This section determines the strain along [11-20] under uniaxial stress at which Ti5Al2C3 (R-3m) has a volume per atom of 12.93 Å³, to within 0.02 Å³, using PET-OMAD-S calculations in UPET. Only a fixed set of settings could be run, namely -1, 0, +1 and +2 %.

The starting point was +1 %, where the value came out as 12.98 Å³. The last result was too high, and because stretching a crystal usually gives it more volume, the following run used -1 %. It returned 12.83 Å³. From a straight line through the previous two runs, I estimated about +0.3 %. The nearest setting available was 0 %, where the value came out as 12.90 Å³. The search ended without a match. The target of 12.93 Å³ falls between the results for the neighbouring settings 0 % and +1 %, but both lie outside the tolerance. I report 0 % as the closest, at 12.90 Å³, and linear interpolation places the target near +0.4 %.